**Which strain along [0001] under uniaxial stress gives Sc3AlO6 (R3) the volume per atom I wanted**

The question is at which strain along [0001] under uniaxial stress the volume per atom of Sc3AlO6 (R3) reaches 11.19 Å³, within 0.02 Å³. I answered it with PBE calculations in Quantum ESPRESSO. Keep in mind that I can only compute at -3, -1.5, 0, +1.5 and +3 %.

My first run was at 0 %, which gives 11.04 Å³.

The current value is too low. I went to +1.5 % because stretching a crystal usually gives it more volume, and that run returned 11.13 Å³.

A linear estimate from the last two runs gives roughly +2.5 %, so the next run was at +3 %, the closest I can do, with 11.22 Å³.

So the search ends without a match. The neighbours +1.5 % and +3 % straddle 11.19 Å³, and neither is close enough. I would report +3 %, which gave 11.22 Å³, and note that a linear estimate places the target near +2.5 %.